The aim is to find the share of Ge replaced by Si at which Ge2CO2 (I-4m2) has a volume per atom of 10.8 Å³, within 0.1 Å³. The runs were made with PBE+D3(BJ) in GPAW 26.7.0. For this question the available settings are 0, 25, 50, 75 and 100 %. No other values can be computed.

The search starts at 75 %, with a result of 11.2 Å³. The value is too high, but one run alone does not show the direction. A run at 25 % follows and gives 11.9 Å³. The last step went the wrong way, so the next run is at 100 %, on the other side. It gives 10.8 Å³. The target, 10.8 Å³, is reached within the tolerance, so the search ends.